An elastic constant C11 of 380.5 GPa, to within 10.0 GPa, is sought among 12 crystals that contain nitrogen. Each candidate in turn is calculated with PET-OMat-S in UPET 0.3.1.

Earlier calculations provide the formation energy of every candidate, as listed in the following table.

```
candidate  structure  formation energy (eV/atom)
Mg4VN4         P-43m                       −0.39
Sc3InN4       P4/mmm                       −1.38
HfTiMoN3        P3m1                       −1.25
Hf3TiN4        Pm-3m                       −1.79
TaRuN2         P-3m1                       −0.31
TaNbCN        P6_3mc                       −0.82
Zr5CN4          I4/m                       −1.67
Ti3N          P6_322                       −1.01
InBi2N3        P-3m1                        0.60
ZrCrN2           P-6                       −0.89
Mn6FePtN2     P4/mmm                       −0.28
TlCo3N         Pm-3m                        0.14
```

Among crystals that contain nitrogen, a higher formation energy has mostly gone with a lower elastic constant C11 in earlier results, and the choice of candidates is guided by this.

For InBi2N3, the first candidate, the elastic constant C11 comes out at 199.8 GPa.

This is too low, so the next candidate has a lower formation energy: Mg4VN4, with −0.39 eV/atom. It gives 238.6 GPa.

Too low, so the search moves to a lower formation energy. HfTiMoN3, at −1.25 eV/atom, yields 323.9 GPa.

The result is below the target, which points to a crystal with a lower formation energy. Zr5CN4, whose formation energy is −1.67 eV/atom, gives 451.1 GPa.

A linear estimate from the last two results places the target at a formation energy of about −1.44 eV/atom. The nearest remaining candidate is Sc3InN4, at −1.38 eV/atom, which yields 376.9 GPa.

The crystal sought has therefore been found, after five runs.